Using PET-OMat-S+D3(BJ) in UPET, we will search for the pressure at which the mean nearest-neighbour distance of KBr (rock salt) comes to 3.282 Å, allowing a deviation of 0.009 Å. Keep in mind that runs can only be done at the following settings: 0, 1, 2 and 4 GPa.

The first calculation, at 4 GPa, gives 3.107 Å. So far the value is too low. Since pressure usually brings the atoms closer together, the next setting should lie on the side this points to, so we try 2 GPa. It gives 3.179 Å. From the last two runs, a linear estimate puts the target at roughly -0.9 GPa. We take 0 GPa, the nearest available setting, and obtain 3.285 Å. This result is close enough to the target of 3.282 Å, and the search stops here after three runs.